Finding a target maximum gap near the Fermi level among point defects in crystals that contain tellurium

We search 12 point defects in crystals that contain tellurium for a maximum gap near the Fermi level of 0.59 eV, within 0.01 eV. Each candidate is calculated in turn with PBE+D3(BJ) in VASP.

Earlier calculations provide the distance to the site's neighbours for each candidate, as listed in the table.

| candidate | crystal structure | defect | mean distance to neighbours (Å) |
|---|---|---|---|
| Al4Te2SeS | P3m1 | Sn-doped, cell of 32 atoms | 2.687 |
| Sb4Te3Se3 | P1 | P-doped, cell of 30 atoms | 2.869 |
| Bi2Sb2Te3Se3 | R3m | Pb-doped, cell of 30 atoms | 3.037 |
| BiSbTeSe2 | R3m | Cd-doped, cell of 35 atoms | 2.987 |
| YBiTe3 | R3m | 16.7% I, +0.8% biaxial strain in the (0001) plane | 3.661 |
| Mo2TeSe2S | P3m1 | Br-doped, cell of 24 atoms | 2.601 |
| W4TeS7 | P3m1 | P-doped, cell of 36 atoms | 2.429 |
| Bi3Te2Se | P3m1 | P-doped, cell of 36 atoms | 2.770 |
| Sb2Te3 | R-3m | 12.5% Mg | 2.960 |
| BiSb3Te3Se3 | P1 | Pb-doped, cell of 30 atoms | 3.138 |
| Mo4TeSeS6 | Pm | Br-doped, cell of 24 atoms | 2.644 |
| BiSbTe2S | R3m | Br-doped, cell of 35 atoms | 3.136 |

In earlier results for point defects in crystals that contain tellurium, the distance to the site's neighbours and the maximum gap near the Fermi level mostly move in opposite directions. A larger distance to the site's neighbours thus points to a smaller maximum gap near the Fermi level. This guides the choice.

YBiTe3 with 16.7% I is calculated first. It gives 0.22 eV.

Since the result is too low, Sb2Te3 with 12.5% Mg comes next. Its distance to the site's neighbours of 2.960 Å is smaller. The calculation gives 0.31 eV.

This is too low. So a crystal with a smaller distance to the site's neighbours is next: Br-doped Mo2TeSe2S, with a distance to the site's neighbours of 2.601 Å. It gives 0.45 eV.

This lies below the target. We therefore try P-doped W4TeS7, whose distance to the site's neighbours is smaller, at 2.429 Å. Its result is 0.59 eV.

The crystal matches the target within the tolerance. The search ends.